### Determination of the strain along [010] under uniaxial stress at which CsCu2Br3 (Cmcm) attains a specified effective hole mass

Calculations with r2SCAN in GPAW are used to establish the strain along [010] under uniaxial stress that gives CsCu2Br3 (Cmcm) an effective hole mass of 2.085 mₑ, to within 0.005 mₑ. Only the settings -1, -0.5, 0, +0.5 and +1 % can be used for runs.

The first run, at −0.5 %, gives 2.037 mₑ. This is too low. Since one run does not show which direction to take, a second run is made at +0.5 %, giving 2.083 mₑ. With this result inside the tolerance, the search is complete after two runs.